Selecting from crystals that contain cobalt by formation energy

Calculations with r2SCAN in the unnamed plane-wave code, done for one candidate at a time, are used to find which of 12 crystals that contain cobalt has a formation energy of −0.26 eV/atom, within 0.03 eV/atom.

Already available for all candidates is the mean atomic mass, listed here.

| candidate | structure | mean atomic mass (u) |
|---|---|---|
| Fe7Co | Fm-3m | 56.23 |
| Co2NiCuSn4 | C2/m | 89.37 |
| BaCoF6 | R-3m | 38.78 |
| TaCo2Rh | P4/mmm | 100.43 |
| CoNi3Si8 | Cmmm | 38.31 |
| ZrHfCo4Si4 | C2/m | 61.78 |
| Nb3Co2Cu | P4/mmm | 76.69 |
| MnCoIrGe | F-43m | 94.68 |
| CoMo3B3 | Cmcm | 54.17 |
| CoNi4Si10 | Immm | 38.30 |
| Al2CoCu | Heusler | 44.11 |
| CoW | Pmma | 121.39 |

For crystals that contain cobalt, earlier results point to a trend: a higher mean atomic mass mostly comes with a higher formation energy. The choice of candidates follows it. Starting with CoW, the calculation gives 0.21 eV/atom. This is too high, so a crystal with a lower mean atomic mass comes next: TaCo2Rh, whose mean atomic mass is 100.43 u. It gives −0.24 eV/atom. That is close enough to −0.26 eV/atom, so the search stops after two runs.